## Screening crystals of space group R3m that contain nickel for a wanted elastic constant C11

Goal: among 9 crystals of space group R3m that contain nickel, find one whose elastic constant C11 is 325.8 GPa, allowing 6.0 GPa either way. We run MACE-MPA-0 in MACE 0.3.16 for one candidate at a time. We start from the formation energy of the candidates, which earlier calculations have already provided.

| candidate | formation energy (eV/atom) |
|---|---|
| Ti2NiPtSn2 | -0.672 |
| Co2NiRuSi8 | -0.410 |
| TaNi3CuW | -0.032 |
| Ni2CuRu | 0.148 |
| Ni3Cu3Sn2 | -0.044 |
| FeCoNi2 | 0.060 |
| Zr2NiPtSn2 | -0.839 |
| Hf2NiPtSn2 | -0.801 |
| Ni2Pd2Pt3 | 0.017 |

For crystals of space group R3m that contain nickel, earlier results suggest that the formation energy and the elastic constant C11 tend to rise together: a higher formation energy mostly means a higher elastic constant C11. That guides which candidate to try.

Starting with Hf2NiPtSn2, we get 222.1 GPa. Since that falls short, we go for a higher formation energy. Co2NiRuSi8, with a formation energy of -0.410 eV/atom, gives 230.4 GPa. That is too low. The next candidate, FeCoNi2, has a higher formation energy (0.060 eV/atom) and gives 328.3 GPa. So this crystal matches within the tolerance, and the search stops here.